# Selecting one of the crystals that contain selenium by its effective electron mass

Which of 14 crystals that contain selenium has an effective electron mass of 0.32 mₑ, within 0.02 mₑ? The effective electron mass is calculated for one candidate at a time with LDA in FLEUR. The geometries come from a prior relaxation with r2SCAN+D3(BJ). Known minimum direct gaps from earlier calculations, one per candidate:

| candidate | minimum direct gap (eV) |
|---|---|
| MoSe2 (P6_3/mmc) | 1.396 |
| BiSeI (Pnma) | 1.424 |
| SiSeS (P3m1) | 1.347 |
| HfSeS (P3m1) | 1.459 |
| GaSe (R3m) | 0.729 |
| Al2SeS (Cm) | 2.095 |
| Al2SeS (P-6m2) | 2.157 |
| BiSbTeSe2 (R3m) | 0.457 |
| SnSe2 (CdI2 type) | 0.911 |
| Mo2Se3S (P-3m1) | 1.369 |
| WMoSe2S2 (P-6m2) | 0.620 |
| GaInSeS (P6_3mc) | 0.665 |
| La2SeCl2F2 (R-3m) | 2.480 |
| In2SeS (R3m) | 0.446 |

Earlier calculations on crystals that contain selenium show minimum direct gaps and effective electron masses rising mostly together: a larger minimum direct gap tends to come with a larger effective electron mass. The search relies on this.

We begin with BiSbTeSe2. Its effective electron mass comes out as 0.12 mₑ.

This is too low, so the next candidate has a larger minimum direct gap: SnSe2, at 0.911 eV. It gives 0.29 mₑ.

The result lies below the target. A crystal with a larger minimum direct gap comes next, SiSeS (1.347 eV), and gives 0.33 mₑ.

The result meets the target, so this crystal ends the search.